### The volume per atom of MgGeTe3 (Pm) as a function of biaxial strain in the (001) plane

This exercise finds the biaxial strain in the (001) plane giving MgGeTe3 (Pm) a volume per atom of 29.62 Å³, within 0.08 Å³. All runs are rev-vdW-DF2 calculations in VASP 6.6.1. The calculations can be set up for the following settings and no others: -2.4, -1.2, 0, +1.2 and +2.4 %.

The search begins at 0 %, with a result of 30.03 Å³. The value so far is too high. Since stretching a crystal usually gives it more volume, the next run uses -1.2 %. It gives 29.61 Å³. This falls within the tolerance. The search is complete after two runs.